### Reaching a set density in WSi2 (I4/mmm) by adjusting the biaxial strain in the (110) plane

This section searches for the biaxial strain in the (110) plane at which WSi2 (I4/mmm) has a density of 9.636 g/cm³, within 0.010 g/cm³. The runs use SevenNet-l3i5 in SevenNet 0.13.0. At present, the runs are limited to -0.5, 0, +0.5 and +1 %.

Starting at 0 % gives a value of 9.700 g/cm³.

It is known that stretching a crystal usually lowers its density. With the current value too high, the next setting is +0.5 %, and it gives 9.635 g/cm³. Since this lies within the tolerance of the target, no further runs are needed.